Screening crystals of four elements for a chosen maximum zone-centre phonon frequency without LO shift

Goal: among 13 crystals of four elements, find one whose maximum zone-centre phonon frequency without LO shift is 502.85 cm⁻¹ within 20.00 cm⁻¹. Calculations use optB88-vdW in CP2K 2026.2, one crystal at a time. The mean atomic mass of each candidate is already known:

\begin{tabular}{lrr}
\hline
candidate & structure & mean atomic mass (u) \\
\hline
ZnCdAsCl & P3m1 & 72.0 \\
YSc2AlN4 & Pmmm & 32.7 \\
AlGa2As2P & I-4m2 & 57.9 \\
SnBiSbTe4 & R3m & 137.1 \\
Hf2TeSe2S & P3m1 & 112.4 \\
GeSn2Te2Se & P-3m1 & 107.4 \\
TiWTe2S2 & P-6m2 & 91.8 \\
SnPbTeS & P4/mmm & 121.4 \\
Pt2TeSe2S & P3m1 & 118.0 \\
ZnCu2PbS4 & I-42m & 66.0 \\
CsRbICl & P4mm & 95.2 \\
NbWSeS3 & P3m1 & 75.3 \\
Ge3PbSe2S2 & Imm2 & 80.9 \\
\hline
\end{tabular}

Among crystals of four elements, mean atomic mass and maximum zone-centre phonon frequency without LO shift mostly move in opposite directions: a higher mean atomic mass tends to mean a lower maximum zone-centre phonon frequency without LO shift. This guides our choice.

We calculate CsRbICl first and get 98.22 cm⁻¹. Below target. AlGa2As2P has a lower mean atomic mass, 57.9 u, and gives 379.86 cm⁻¹. From the last two results, a straight line gives about 41.6 u for the mean atomic mass. We take YSc2AlN4 (32.7 u) and get 628.23 cm⁻¹. Summary: no hit. Expected mean atomic mass: between 32.7 u and 57.9 u, based on the results and the search rule. Untried candidates in that range: none. Closest result: AlGa2As2P, with 379.86 cm⁻¹.